To establish the biaxial strain in the (0001) plane that gives MgZnO2 (R-3m) a minimum direct gap of 3.63 eV (tolerance 0.01 eV), a series of SCAN calculations was performed with GPAW 26.7.0. Prior to these calculations, all structures were relaxed with PBEsol. Runs are available at 0, +0.8, +1.6 and +2.4 % and at no other settings.

We began at +2.4 %, which yielded 3.45 eV. An extreme setting was used for the first run, and its value fell short of the target. The remaining candidates therefore all lay to one side of it. Moving to +1.6 % gave 3.51 eV.

From a linear estimate through the last two runs, the target should be reached at roughly 0.00 %. At 0 %, the closest accessible setting, the value was 3.63 eV. The result is within the tolerance, and no further runs were needed. In total the search took three runs.

All of the runs discussed so far are collected in the following table, in the sequence in which they were performed.

| strain (%) | minimum direct gap (eV) |
|---|---|
| 2.4 | 3.45 |
| 1.6 | 3.51 |
| 0 | 3.63 |